Target volume per atom of FeCoB (Ima2): determination of the required biaxial strain in the (001) plane

At which biaxial strain in the (001) plane does the volume per atom of FeCoB (Ima2) come to 8.69 Å³, within 0.01 Å³? This is answered by PBEsol calculations carried out in the unnamed plane-wave code. Calculations can be carried out only at -0.75, 0, +0.75 and +1.5 %.

The calculation at 0 % yields 8.55 Å³.

It is known that stretching a crystal usually gives it more volume. With the current value too low, +0.75 % was therefore chosen next, and 8.62 Å³ was obtained.

Linear estimation from the last two runs gives about +1.50 %. The run is made at +1.5 %, the closest available, with the result 8.70 Å³.

With this, 8.69 Å³ is matched within the tolerance after three runs, and the search is closed.